# Screening crystals that contain caesium for a chosen mean nearest-neighbour distance

In this section I try to find which of 13 crystals that contain caesium has a mean nearest-neighbour distance of 2.170 Å to within 0.050 Å, calculating the mean nearest-neighbour distance of one candidate after another with PET-MAD-S 1.6+D3(BJ) in UPET 0.3.1. Each candidate is listed below together with its mean atomic mass, which was known in advance.

```
candidate,mean atomic mass (u)
Cs3Rb2Ca2As3 (Imm2),87.5
Cs2Ca2BrCl5 (Cmmm),60.3
Cs2MgCdBr6 (P-3m1),88.2
Cs2SnPbICl5 (Pmmm),89.6
Cs2AlAgF6 (Fm-3m),51.5
CsK2P (Heusler),60.5
Cs2TaNbO6 (Pmm2),63.6
CsMgBr3 (P6_3/mmc),79.4
CsRbSnF6 (P3m1),50.1
Cs2MgCdBr6 (P-6m2),88.2
CsCaCl3 (cubic perovskite),55.9
Cs2PdI6 (Fm-3m),126.0
Cs4RbCa2As3 (I4/mmm),92.2
```

Among crystals that contain caesium, previous results suggest that when the mean atomic mass is higher, the mean nearest-neighbour distance is mostly larger too, so this relation was used to select candidates.

I started with Cs3Rb2Ca2As3, and its mean nearest-neighbour distance comes out as 3.410 Å. The result is too high, which points to a lower mean atomic mass. The next candidate is therefore CsRbSnF6, with a mean atomic mass of 50.1 u, and it gives 2.204 Å. This value is sufficiently close to the target, so this crystal is the one the search was aiming for.